**Biaxial strain in the (110) plane and the volume per atom of ZnTe (zinc blende)**

This part of the data set records a search for the biaxial strain in the (110) plane that brings the volume per atom of ZnTe (zinc blende) to 27.23 Å³, to within 0.03 Å³, using calculations with PBEsol in GPAW 26.7.0. Because runs are possible only at -1.5, -1, -0.5 and 0 %, any setting outside this list lies beyond what the data set can address.

A first calculation at 0 % returns 27.73 Å³. The result up to here was too high. Given that stretching a crystal usually gives it more volume, the appropriate next setting was -1 %, and it gave 27.39 Å³. A linear estimate from the last two runs places the target near -1.47 %, so the next run is made at the nearest available setting, -1.5 %. It yields 27.22 Å³. This meets the target of 27.23 Å³ within the tolerance, and the search stopped after three runs in total.